For Al2GaBN4 (Pmm2) we ask which pressure gives a band gap of 1.87 eV within 0.01 eV. The answer comes from a series of rev-vdW-DF2 calculations carried out in VASP 6.6.1. Only 0, 2, 4 and 8 GPa can be chosen as settings for a run.

The first run, at 4 GPa, gives 1.83 eV. Since the result is too low and one run gives no direction, we add a run at 8 GPa. It gives 1.81 eV. The last step went the wrong way, so we turn to 0 GPa, on the other side. This gives 1.93 eV. The target is bracketed by 0 GPa and 4 GPa. A run at 2 GPa, between the two, gives 1.87 eV. This matches the target of 1.87 eV within the tolerance, so the search stops after four runs.